## Locating the biaxial strain in the (0001) plane that yields a desired band gap for AlBAsN (R3m)

For AlBAsN (R3m), we vary the biaxial strain in the (0001) plane until the band gap matches 0.223 eV to within 0.020 eV, calculated with r2SCAN in VASP 6.6.1. No setting other than -2.25, -1.5, -0.75 and 0 % can be sampled.

The first run, at 0 %, gives 0.589 eV. The first run used a setting at one end of the available range and gave a value above the target, so only settings on one side remain. The next run, at -1.5 %, gives 0.358 eV. A linear estimate from the last two points places the target near -2.38 %. We run the closest setting, -2.25 %, and obtain 0.225 eV. No further adjustment is required, as this result meets the tolerance.